This search goes through 9 crystals of the NiAs type looking for a density of 6.84 g/cm³ (tolerance 0.20 g/cm³). Each candidate is calculated on its own, using r2SCAN in VASP 6.6.1.

For guidance, the mean atomic mass of each candidate, already known:

| candidate | mean atomic mass (u) |
|---|---|
| GaN | 41.87 |
| CsH | 66.96 |
| NiSb | 90.23 |
| KF | 29.05 |
| TiTe | 87.73 |
| KI | 83.00 |
| BBi | 109.89 |
| GaAs | 72.32 |
| ZrB | 51.02 |

For crystals of the NiAs type, past results show mean atomic mass and density mostly rising together: a higher mean atomic mass, a higher density. That steers the search.

1. ZrB goes first and gives 5.49 g/cm³.
2. That falls short. Trying a higher mean atomic mass with GaAs (72.32 u) gives 6.29 g/cm³.
3. Going by a linear estimate, the target sits at a mean atomic mass of about 86.96 u. We ran TiTe (87.73 u), the closest left, and got 6.76 g/cm³.

That settles it: this is the crystal we were looking for.